## Screening of crystals that contain zinc by Young's modulus

This search looked among 12 crystals that contain zinc for one with a Young's modulus of 12 GPa, within 2 GPa, calculating one candidate after another with PET-OMAD-S in UPET 0.3.1.

Earlier calculations had already given the volume per atom of every candidate. These values are listed below.

| candidate | structure | volume per atom (Å³) |
|---|---|---|
| MgZn2Si3N6 | P31m | 10.575 |
| ZnCdHgTe3 | Cm | 32.136 |
| Zn3CdHgTe5 | Cc | 30.404 |
| Zn2Cd2SeS3 | Cm | 22.610 |
| ZnCd7TeSe3S4 | Pm | 26.323 |
| Zn2Cd4Se3S3 | Pc | 24.439 |
| NaZn3 | Cu3Au type | 16.753 |
| MgZn3S4 | P-43m | 20.020 |
| Zn5SeS4 | Cm | 19.808 |
| ZrZnCu2S4 | I-42m | 19.283 |
| NaLaZn2Ag2 | Cm | 21.427 |
| K4ZnSbAs | R3m | 38.461 |

For crystals that contain zinc, a larger volume per atom had mostly gone with a lower Young's modulus in earlier results, and this was used to decide which candidate to try.

The first candidate was Zn2Cd2SeS3, with a Young's modulus of 61 GPa. The value was above the target. A larger volume per atom was needed, and Zn3CdHgTe5, at 30.404 Å³, gave 48 GPa. This was too high, so a crystal with a larger volume per atom came next: ZnCdHgTe3, whose volume per atom was 32.136 Å³. It gave 41 GPa. The result was too high. Next came K4ZnSbAs, with a larger volume per atom of 38.461 Å³, which gave 13 GPa. This was the crystal that was sought, and the search stopped after four runs.